# Minimum direct gap as a selection criterion within crystals of three elements

The aim is to find, among 8 crystals of three elements, a crystal whose minimum direct gap is 4.56 eV to within 0.05 eV. The minimum direct gap was computed with PBE0@PBE in GPAW 26.7.0, one candidate at a time. Before these calculations, the structures were relaxed with a different method, rev-vdW-DF2. We list below the mean atomic mass of all candidates, which is known beforehand.

```
candidate,structure,mean atomic mass (u)
SrGeS2,Pmc2_1,56.09
GeSn3O4,Cm,61.59
GeSn3S8,P2/m,57.10
WMo3Te8,P-6m2,124.37
GeSnSe2,P2_1/m,87.32
WMoO6,Pmc2_1,46.97
GeSnSe2,Pmn2_1,87.32
Ga2BiBr,R3m,107.08
```

Earlier results for crystals of three elements show that those with a higher mean atomic mass mostly have a smaller minimum direct gap. We use this to guide the choice of candidates.

We started with GeSnSe2 (P2_1/m), which gives 1.89 eV.

Since the result is too low, we moved to a lower mean atomic mass and calculated WMoO6 (46.97 u), obtaining 4.57 eV.

This crystal therefore meets the requirement, and no further candidates need to be calculated.